The aim is a volume per atom of 29.320 Å³ for NaSbBr2Cl2 (Pm), within 0.070 Å³, and the biaxial strain in the (100) plane needed for it is determined by calculation (PET-MAD-S 1.6+D3(BJ), UPET 0.3.1). For this question, results can be obtained at 0, +1, +2 and +3 % only.

A first run was made at 0 %, giving 29.159 Å³. The result so far is too low. Given that stretching a crystal usually gives it more volume, the appropriate next setting is +2 %, and the value obtained with it is 29.840 Å³.

Since the target falls between the values at 0 % and +2 %, a run at +1 %, between the two, was made and gave 29.503 Å³. Between the neighbouring settings 0 % and +1 %, the results pass the target of 29.320 Å³, yet neither is within the tolerance. It is estimated by linear interpolation that the target is reached at about +0.5 %. The closest value obtained is 29.159 Å³, with 0 %.